Using VASP 6.6.1 with PBEsol, several runs were made to find the pressure at which SrTiN2 (P4/nmm) has a maximum zone-centre phonon frequency without LO shift of 879.8 cm⁻¹, allowing a difference of 3.0 cm⁻¹. Calculations can only be carried out at the following settings: 0, 5, 10 and 15 GPa.

The first run, at 0 GPa, gives 811.7 cm⁻¹. Since the first result was too low and it came from the setting at the very end of the range, the search had to move in the only direction left. This led to 10 GPa, which gave 858.0 cm⁻¹.

Following a straight line through the last two points, the target should be reached at about 14.7 GPa. At 15 GPa, the closest setting available, the result is 878.5 cm⁻¹. This value is within the tolerance, so 15 GPa is the answer, with 878.5 cm⁻¹. In total, three runs were needed.